At which pressure does the volume per atom of ZnO (wurtzite) reach 11.26 Å³, within 0.04 Å³? Calculations with PBEsol in Quantum ESPRESSO 7.5 answer this. The available runs use 0, 4, 8 and 12 GPa, and nothing lies in between.

At 0 GPa, the first calculation yields 11.79 Å³.

At this point the value is too high. The next run uses 4 GPa, because pressure lowers the volume per atom, and it gives 11.49 Å³.

The last two runs, joined by a straight line, point to about 7.1 GPa. At 8 GPa, the nearest available setting, we find 11.23 Å³.

This meets the target of 11.26 Å³ within the tolerance, after three runs in total.

We now gather the runs described so far into one table, keeping the order in which they are carried out.

\begin{tabular}{lr}
\hline
pressure (GPa) & volume per atom (Å³) \\
\hline
0 & 11.79 \\
4 & 11.49 \\
8 & 11.23 \\
\hline
\end{tabular}